Finding which of the crystals of space group P-62m reach a wanted density

Among 15 crystals of space group P-62m, a crystal with a density of 13.55 g/cm³ is sought, with a tolerance of 0.40 g/cm³. Each candidate is calculated in turn, using PBEsol in GPAW 26.7.0.

The table below gives the known mean atomic mass for every candidate.

```
candidate   mean atomic mass (u)
YGaPt                      117.9
Rb5AgTe3                   102.0
Ta2NbP3                     91.3
K5NaSe3                     50.6
Zr3Cu4Ge2                   74.8
K3Ta3B2O12                  43.7
Pd6SiGe2                    90.2
ZnNiAg                      77.3
HfFePb                     147.2
MnRuAs                      77.0
CoSiGe                      53.2
NaS                         27.5
Ta6Si2Ge                   134.9
Zr3Cu4Si2                   64.9
SrP                         59.3
```

Within crystals of space group P-62m, earlier results show a trend. Those whose mean atomic mass is higher mostly have a density that is higher. This trend guides which candidate is taken next.

The search starts with YGaPt, which gives 10.26 g/cm³. A result that is too low calls for a higher mean atomic mass. The candidate HfFePb has 147.2 u. It yields 13.25 g/cm³. This crystal is therefore the one that was sought.